Calculations with rev-vdW-DF2, run in VASP 6.6.1, are used to find the biaxial strain in the (0001) plane that brings the density of NbWTe4 (P-6m2) to 8.27 g/cm³, allowing 0.02 g/cm³ either way. The calculations can only be run at a fixed set of settings, however: -2, -1, 0, +1 and +2 %.

A first calculation at 0 % comes out at 8.38 g/cm³.

At this point the value is too high. It is well established that stretching a crystal usually lowers its density, so +1 % is the sensible next step. It gives 8.27 g/cm³. Close enough to the target of 8.27 g/cm³, that result ends the search.